Sought is the pressure at which Hf4WSi5 (R-3m) has a lattice parameter a of 3.7044 Å, within 0.0040 Å. Calculations with r2SCAN in the unnamed plane-wave code are used. The settings available for runs are limited to 0, 3, 6 and 9 GPa.

At 6 GPa, a value of 3.6783 Å is obtained. It is known that pressure usually shortens the lattice parameters. With the current value too low, 3 GPa was therefore chosen next, and 3.7031 Å was obtained. This result lies within the tolerance of the target value, so no further runs were made.